**Reaching a target minimum direct gap in LaCuS2 (P2_1/c) by varying the strain along [010] under uniaxial stress**

Which strain along [010] under uniaxial stress gives LaCuS2 (P2_1/c) a minimum direct gap of 1.12 eV, within 0.01 eV? We find out by calculation with PBEsol in VASP. Only the settings -2, -1, 0, +1 and +2 % are open to us.

The starting point is 0 %. There the value is 1.21 eV. This value is too high. One run does not show which way to go. So a second run is made at -2 %, and it gives 1.27 eV.

A linear estimate from the last two runs points to about +3.0 %. The closest setting we can use is +2 %. The result there is 1.12 eV. This falls within the tolerance. No further runs are needed.